## The strain along [100] under uniaxial stress at which Tl2BiSbTe4 (C2/m) reaches a set minimum direct gap

This section looks for the strain along [100] under uniaxial stress that gives Tl2BiSbTe4 (C2/m) a minimum direct gap of 0.30 eV, within 0.01 eV. All runs use PBE in VASP 6.6.1. Calculations are available only at -0.75, 0, +0.75 and +1.5 %.

The search starts at 0 %. The result is 0.28 eV. The result is too low. A single run cannot show the direction. The next run is at +0.75 %, and it gives 0.31 eV. This value is close enough to the target. The search is complete.